## Searching crystals that contain mercury for a crystal with the band gap I need

The aim is to find, among 8 crystals that contain mercury, a crystal whose band gap is 2.78 eV to within 0.10 eV. Each candidate is calculated in turn with LDA using PySCF 2.15.1. These calculations start from structures that had already been relaxed with r2SCAN+D3(BJ). Below are the candidates together with their mean atomic mass, which is known already.

| candidate | structure | mean atomic mass (u) |
|---|---|---|
| HgI2 | Cmc2_1 | 151.46 |
| HgCl | CsCl type | 118.02 |
| Hg3BiSbS2Cl8 | Cm | 85.35 |
| Hg3Bi2S2Cl8 | C2/m | 91.16 |
| HgCl | I4/mmm | 118.02 |
| HgBr2 | Cmc2_1 | 120.13 |
| HgCl2 | Cmc2_1 | 90.50 |
| HgCl | rock salt | 118.02 |

The choice of candidates is guided by earlier results for crystals that contain mercury, in which a higher mean atomic mass has mostly gone together with a smaller band gap.

HgCl (I4/mmm) was calculated first and gives a band gap of 2.14 eV. The result is too low, so a crystal whose mean atomic mass is lower comes next. That is Hg3Bi2S2Cl8 (91.16 u), which gives 2.74 eV. This is the one we were after, which ends the search after two runs.